Searching crystals of four elements for a target effective electron mass

The aim is to find, among 13 crystals of four elements, a crystal with an effective electron mass of 0.74 mₑ, accepted within 0.04 mₑ. Each candidate is calculated separately with GLLB-SC, using GPAW. The crystal structures used here were relaxed beforehand with r2SCAN. The following table gives the minimum direct gap of the candidates, as obtained in earlier calculations.

```
candidate,structure,minimum direct gap (eV)
KYSn2O6,Amm2,4.2
SrMg2AsP,P3m1,3.4
MgSc4ZnO8,F-43m,6.5
Sr2GaSbO6,Fm-3m,3.2
CaMg2AsP,P3m1,3.5
KScHf2O6,Amm2,6.8
AgCNO,R3m,3.9
Zn2Pb2SeS3,P3m1,2.3
MgCd5SeS5,Cm,2.5
Sr2YSbO6,Fm-3m,6.9
Li5PS4Cl2,Amm2,4.8
Sr3Hf2SnO9,P4/mmm,5.8
ZnCd3Te2Se2,Amm2,1.1
```

Previous results for crystals of four elements point to a common trend, in which candidates with a larger minimum direct gap mostly have a larger effective electron mass. This trend is used to pick the next candidate.

Starting with MgCd5SeS5, the calculated effective electron mass is 0.19 mₑ. The last result falls short of the target, so Li5PS4Cl2 is calculated next, with a larger minimum direct gap of 4.8 eV. It gives 1.21 mₑ. From the last two points, a straight line predicts a minimum direct gap of roughly 3.7 eV. The nearest remaining crystal is AgCNO, with 3.9 eV. It yields 0.72 mₑ. This value matches 0.74 mₑ within the tolerance, so this crystal is the one that was looked for.